Al2Ga3InN6 (P3m1): density against biaxial strain in the (0001) plane

For Al2Ga3InN6 (P3m1), the density depends on the biaxial strain in the (0001) plane. Using PET-OMAD-S in UPET, we search for the biaxial strain in the (0001) plane that gives 5.28 g/cm³, within 0.01 g/cm³. Consider only 0, +0.75, +1.5 and +2.25 %, since runs at any other setting are not possible here.

Start with 0 %. The result is 5.45 g/cm³. The value so far is too high. Since stretching a crystal usually lowers its density, the next setting is +1.5 %. It gives 5.34 g/cm³. The line through the two most recent results meets the target at roughly +2.32 %. Rounded to an available setting, this is +2.25 %, giving 5.28 g/cm³. This meets the target of 5.28 g/cm³ within the tolerance. The search ends after three runs.